For GeO2 (rutile), the question is which strain along [001] under uniaxial stress gives a band gap of 1.78 eV within 0.03 eV. Each run is a revPBE calculation in GPAW. Before these calculations, all structures had been relaxed with PBE. The entries for this crystal cover -4.5, -3, -1.5 and 0 % and no other settings.

At 0 %, the starting point, the result is 1.41 eV. Because the first run, at the end of the range, gave too low a value, all remaining candidates lie on one side. The next is -3 %, with a result of 1.77 eV. With this run the target of 1.78 eV is reached within the tolerance, after two runs in all.